For GaAlP2 (P3m1), we search for the biaxial strain in the (0001) plane that gives a strain normal to the plane of -0.807 % within 0.090 %. The calculations use PBEsol in VASP 6.6.1. The available settings are -2, -1, +1 and +2 %, and no others.

The first run, at -1 %, gives 0.471 %. The value so far is too high. Since a crystal that is stretched in a plane usually gets thinner across it, the next run moves to +1 %, which gives -0.441 %.

A linear estimate from the last two runs places the target near +1.8 %. We run at +2 %, the closest setting available, and obtain -0.866 %. The value falls within the tolerance, and the search concludes here.

The runs described so far appear in the following table in the order of their completion.

```
strain (%),normal strain (%)
-1,0.471
1,-0.441
2,-0.866
```